A crystal with a set maximum zone-centre phonon frequency without LO shift among crystals of space group P4/nmm

8 crystals of space group P4/nmm are candidates. Target maximum zone-centre phonon frequency without LO shift: 313.4 cm⁻¹, within 20.0 cm⁻¹. Each is calculated in turn with PBEsol in the unnamed code.

Mean nearest-neighbour distance for each candidate, from earlier calculations:

```
candidate  mean nearest-neighbour distance (Å)
TaNi                                     2.563
TaPt                                     2.685
MgCdO2                                   2.121
TaRh                                     2.609
TiVC                                     2.009
CdCoO2                                   2.062
TiVN                                     1.972
TiVAs                                    2.531
```

The choice is guided by earlier results for crystals of space group P4/nmm: where the mean nearest-neighbour distance is larger, the maximum zone-centre phonon frequency without LO shift is mostly lower.

1. Run 1 is TaRh, with maximum zone-centre phonon frequency without LO shift at 198.1 cm⁻¹.
2. The result is too low, so TiVAs follows, its mean nearest-neighbour distance smaller at 2.531 Å. Result 319.6 cm⁻¹.

That meets the target. The search ends with this crystal after two runs.